Which of 10 germanium-doped crystals has a maximum gap near the Fermi level of 4.39 eV within 0.20 eV? Candidates are calculated one at a time with r2SCAN+D3(BJ) in the unnamed code. Distance to the site's neighbours for each candidate, from earlier calculations:

```
candidate	crystal structure	defect	mean distance to neighbours (Å)
AsPO4	Pnma	Ge-doped, cell of 48 atoms	1.7458
CdSnP2	I-42d	Ge-doped, cell of 40 atoms	2.3437
NaAlO2	R-3m	Ge-doped, cell of 64 atoms	2.0498
WSe2	P6_3/mmc	Ge-doped, cell of 54 atoms	2.5616
BaHfN2	P4/nmm	Ge-doped, cell of 32 atoms	2.5501
LiNbO3	R3c	Ge-doped, cell of 40 atoms	1.9085
YSc2InN4	I-4m2	Ge-doped, −0.75% biaxial strain in the (001) plane, cell of 40 atoms	2.2832
SnS2	CdI2 type	Ge-doped, cell of 27 atoms	2.4458
Ga2AgAsSe2	I-4m2	Ge-doped, cell of 30 atoms	2.5087
LaGaSe2O	Pca2_1	Ge-doped, cell of 40 atoms	2.5105
```

Within germanium-doped crystals, earlier results link a larger distance to the site's neighbours to a smaller maximum gap near the Fermi level in most cases. The selection relies on this. Starting with Ge-doped Ga2AgAsSe2, the calculated maximum gap near the Fermi level is 0.39 eV. The last value is too low. Moving to a smaller distance to the site's neighbours, the next candidate is Ge-doped AsPO4, with 1.7458 Å. It gives 4.44 eV. This crystal satisfies the requirement, so no further candidates are checked. Total: two runs.